Which strain along [001] under uniaxial stress gives SmB5P (P4mm) a density of 4.759 g/cm³, within 0.006 g/cm³? Runs with PBE in VASP are carried out until this is settled. Runs are available at 0, +1.2, +2.4 and +3.6 % and at no other settings.

At 0 %, the calculation yields 4.798 g/cm³. Because the current value is too high and stretching a crystal usually lowers its density, the setting is moved accordingly. The run at +1.2 % gives 4.758 g/cm³. This result lies within the tolerance of the target, and the search ends here.